The question is which strain along [100] under uniaxial stress gives Al7Ni (Cmmm) a volume per atom of 15.205 Å³, with a tolerance of 0.006 Å³. EAM calculations in LAMMPS settle it. The choice is limited to -3, -2, -1 and 0 %, since calculations are possible at these settings and at no others.

The first run, at 0 %, gives 15.261 Å³.

It is known that stretching a crystal usually gives it more volume. Because the current value is too high, the next run used -1 % and obtained 15.225 Å³.

A linear estimate puts the target at roughly -1.6 %, so the next run is at -2 %, the closest setting. It gives 15.193 Å³.

The search ends without a match. The target of 15.205 Å³ lies between the results for -2 % and -1 %, which are adjacent settings, yet both miss the tolerance. Of the two, -2 % comes closest with 15.193 Å³. Linear interpolation puts the target near -1.6 %.

The following table gathers these runs in the order in which they were made.

```
strain (%)  volume per atom (Å³)
0                         15.261
-1                        15.225
-2                        15.193
```